Using SevenNet-0 in SevenNet 0.13.0, candidates from 11 crystals of space group R-3m that contain oxygen are calculated one after the other until one has a shear modulus within 2.0 GPa of 28.7 GPa.

Earlier calculations already give the formation energy of every candidate, listed below.

| candidate | formation energy (eV/atom) |
|---|---|
| NaBiO2 | -1.35 |
| NaCu3O2 | -0.68 |
| KAsO2 | -1.05 |
| ScAuO2 | -2.27 |
| TlAgO2 | -0.52 |
| NdSiO | -2.05 |
| KBiO2 | -1.36 |
| Mg2Ti3GaO8 | -2.69 |
| KSbO2 | -1.27 |
| Hf4C3O | -1.43 |
| Sn4Bi3SbO14 | -1.50 |

Among crystals of space group R-3m that contain oxygen, a higher formation energy has mostly gone with a lower shear modulus in earlier results, so the choice is made with that in mind. Sn4Bi3SbO14 is calculated first and gives 65.7 GPa. Too high. Next is TlAgO2, which has a higher formation energy (-0.52 eV/atom), giving 15.5 GPa. The two most recent results, joined by a straight line, point to a formation energy of roughly -0.78 eV/atom. NaCu3O2, with -0.68 eV/atom, is the nearest remaining candidate, and its calculation gave 3.5 GPa. Moving on, since the result for NaCu3O2 went away from the target and does not fit the tendency. The formation energy does not settle everything. With the value too low, NaBiO2 comes next for its lower formation energy of -1.35 eV/atom, and it gives 30.1 GPa. NaBiO2 meets the target with 30.1 GPa, after four runs.